Using PBE in VASP, we search for the share of Ag replaced by Au at which the bulk modulus of Ag (fcc) comes to 104 GPa, allowing a deviation of 2 GPa. We can run the calculation only at 0, 25, 50, 75 and 100 %.

We begin at 100 % and obtain 140 GPa. With the first run at the outermost setting and its value too high, all remaining settings lie on a single side. The calculation therefore continues with 50 %, which yields 115 GPa. A straight line through the two latest runs meets the target near 28 %. The closest setting on offer is 25 %. It returns 103 GPa. This meets the target 104 GPa within the tolerance and ends the search after three runs.